We look for the biaxial strain in the (0001) plane at which the maximum zone-centre phonon frequency without LO shift of Cd2AsCl (P3m1) reaches 227.4 cm⁻¹, within 2.0 cm⁻¹, and answer this with PBE calculations in VASP. At present the workflow accepts just the settings -2.4, -1.2, 0, +1.2 and +2.4 %.

The first result is 197.2 cm⁻¹, at 0 %. Too low so far. To learn which way to go, we add a run at -2.4 %, which gives 228.1 cm⁻¹. This falls within the tolerance, which completes the search in two runs. An interpolation between the runs puts the exact value of 227.4 cm⁻¹ at about -2.35 %.